Using SIESTA 5.4.2 with PBE, we search for the pressure that brings the lattice parameter a of La (P6_3/mmc) to 3.751 Å within 0.003 Å. Calculations are available only at 0, 0.5, 1 and 1.5 GPa.

We begin at 1.5 GPa and obtain 3.710 Å.

Because pressure usually shortens the lattice parameters, a value that is too low points to 0.5 GPa. It gives 3.753 Å.

This is within tolerance of the target, and no further runs are needed.

By interpolation, the value 3.751 Å itself corresponds to about 0.547 GPa.